**Identifying a candidate with the required minimum optical phonon frequency among crystals that contain silver**

This section searches 13 crystals that contain silver for one with a minimum optical phonon frequency of 24 cm⁻¹ within 4 cm⁻¹. Each candidate's minimum optical phonon frequency is calculated in turn with WC, using SIESTA.

The volume per atom of each candidate is known from earlier calculations and is listed below.

```
candidate    structure  volume per atom (Å³)
ZnAg3       Cu3Au type                16.090
NaAgO           P4/mmm                15.412
NaAgSe          P4/nmm                21.299
NaGa2AgTe4         I-4                32.290
AgAuSn3             C2                23.979
CuAgPdSb         F-43m                16.676
AgAu3       Cu3Au type                16.979
Ni2AgSn          F-43m                14.467
LiAgSnSb2        P-4m2                27.593
Al2NiAg           R-3m                14.315
Li2AgF3       P6_3/mcm                10.749
LiAg2Br3          Cmmm                22.712
InAg3       Cu3Au type                18.189
```

In earlier work on crystals that contain silver, those with a larger volume per atom were mostly found to have a lower minimum optical phonon frequency. Candidates are picked with this in mind. First to be calculated is NaAgO, with a minimum optical phonon frequency of 73 cm⁻¹. With the value above the target, a candidate with a larger volume per atom is needed, and NaAgSe (21.299 Å³) gives 55 cm⁻¹. Drawing a straight line through the two latest results gives a volume per atom of about 31.438 Å³. NaGa2AgTe4, with 32.290 Å³, is the nearest of those remaining and gives 22 cm⁻¹. That matches the target of 24 cm⁻¹ to within tolerance, so this crystal is the one sought, found after three runs.